The search concerns MoSe2 (R3m): which strain along [0001] under uniaxial stress gives an effective hole mass of 1.21 mₑ, within 0.01 mₑ? It is carried out with HLE17 in VASP. The crystal structures had been relaxed with a different method, HSE06+D3, before these calculations. Runs are restricted to the settings -2, -1, 0, +1 and +2 %.

A first run at 0 % gives 1.13 mₑ.
Too low. Since one run does not show which way to go, -1 % is tried next and gives 1.08 mₑ.
The last two runs, joined by a straight line, point to about +1.6 %. At +2 %, the nearest available, 1.21 mₑ is obtained.
This is close enough to the target. The search was completed in three runs.